The task was to find a crystal with a formation energy of -3.7365 eV/atom, within 0.0500 eV/atom, among 10 crystals that contain magnesium. Calculations used PBEsol in the unnamed plane-wave code, one crystal after another. The mean nearest-neighbour distance of every candidate was already known from earlier calculations. Here they are.

| candidate | structure | mean nearest-neighbour distance (Å) |
|---|---|---|
| NaMg2AlTe4 | I-42m | 2.711 |
| Mg2Zn2HgSe5 | I-4m2 | 2.508 |
| MgNiO2 | R-3m | 2.088 |
| MgAs2O6 | C2/m | 1.728 |
| Y3Mg2Sn | P-3m1 | 3.156 |
| Mg3ZnTe4 | P-43m | 2.701 |
| MgAuSn | P6_3mc | 2.750 |
| MgCdPb2P4 | I-4 | 2.557 |
| Mg2AlCuSe4 | I-42m | 2.447 |
| BaMgF4 | Cmc2_1 | 2.081 |

For crystals that contain magnesium, earlier data linked mean nearest-neighbour distance and formation energy. A larger mean nearest-neighbour distance mostly came with a higher formation energy. That guided which candidate we tried.

A first calculation on Mg2AlCuSe4 gave a formation energy of -0.8906 eV/atom. Too high. The next candidate needed a smaller mean nearest-neighbour distance. BaMgF4 had 2.081 Å and gave -3.7215 eV/atom. The crystal matched the target. We stopped here.